# Finding a crystal with a set density among crystals of space group Immm that contain nitrogen

The task is to pick out, from 9 crystals of space group Immm that contain nitrogen, a crystal whose density is 8.0 g/cm³ within 0.2 g/cm³. Candidates are run one after another with PET-MAD-S 1.6 in UPET. The mean atomic mass of each candidate is already known:

```
candidate,mean atomic mass (u)
AlGa2N3,34.7
Y2Ga3N5,45.7
AlW2N3,72.8
Sc6InN7,34.5
Y2In3N5,59.2
Hf3Si4N7,53.3
Y2Al3N5,32.9
AlIn2N3,49.8
HfTi4N5,44.0
```

For crystals of space group Immm that contain nitrogen, a higher mean atomic mass has mostly gone with a higher density in earlier results. This guides the choice here.

Run 1: Hf3Si4N7, with a density of 9.0 g/cm³. Too high, so next a crystal with a lower mean atomic mass: Y2Ga3N5 (mean atomic mass 45.7 u), which gives 6.5 g/cm³. From a linear estimate the target should lie at a mean atomic mass of about 50.3 u. The nearest candidate still untried is AlIn2N3, at 49.8 u, which gives 7.4 g/cm³. Search finished after three runs with no match. On the present results and the search rule, the mean atomic mass wanted lies between 49.8 u and 53.3 u. The untried candidates all fall outside that range. Of those calculated, AlIn2N3 came closest, at 7.4 g/cm³.